The task is to pick from 10 crystals of space group I4/mmm that contain cobalt one whose Debye temperature is 527 K, to within 7 K. I run MACE-MPA-0 calculations in MACE 0.3.16 for one candidate after another.

From earlier calculations, the candidates have the following volumes per atom.

```
candidate      volume per atom (Å³)
VCo3                           11.1
La2CoO4                        13.8
FeCo4                          11.2
CoNiPt2                        13.5
TaNb5Co4Cu2                    14.5
Al8Co4Ni2PtRh                  12.3
Co2Ni3Si10                     13.2
Fe2CoNi                        11.5
Co4Ir                          11.8
Fe3Co2                         11.7
```

I choose using a trend from earlier results for crystals of space group I4/mmm that contain cobalt: where the volume per atom is larger, the Debye temperature is mostly lower. The first candidate is La2CoO4. Its Debye temperature is 395 K. Too low. I move to a smaller volume per atom and choose Co4Ir (11.8 Å³), which gives 456 K. The value is too low, so the next candidate is FeCo4, with a smaller volume per atom of 11.2 Å³. It yields 426 K. The value for FeCo4 moved the wrong way. The volume per atom is clearly not the only thing that counts, and I continue. Since that falls short, I pick VCo3, with the smaller volume per atom of 11.1 Å³. Its result is 525 K. The result is within the tolerance, so this is the crystal I wanted.